Among 10 crystals that contain molybdenum, we look for a heat capacity at 300 K of 23.7 J/(K·mol of atoms) within 0.2 J/(K·mol of atoms), computing each candidate with PBEsol in VASP.

We take the mean nearest-neighbour distance of each candidate from earlier calculations and collect it in the table below.

| candidate | mean nearest-neighbour distance (Å) |
|---|---|
| TaMo (Cmmm) | 2.7371 |
| CrMo (CsCl type) | 2.5845 |
| MoP (Pnma) | 2.4485 |
| Ba2WMoO8 (I-4) | 1.9403 |
| TaMo3 (Cmmm) | 2.7042 |
| WMo3 (Fm-3m) | 2.7169 |
| CaMo2PbO8 (I-4) | 1.9021 |
| WMo (P4/nmm) | 2.7194 |
| TaRuWMo (F-43m) | 2.7171 |
| NbMo2B6 (R-3m) | 1.9481 |

Earlier results for crystals that contain molybdenum show that those with a larger mean nearest-neighbour distance mostly have a higher heat capacity at 300 K. This guides the choice of the next candidate.

For TaMo, the first candidate, we obtain a heat capacity at 300 K of 24.2 J/(K·mol of atoms). To lower the result, we pick TaMo3, whose mean nearest-neighbour distance is smaller at 2.7042 Å. The calculation gives 23.8 J/(K·mol of atoms). This crystal matches the target of 23.7 J/(K·mol of atoms), and the search stops after two runs.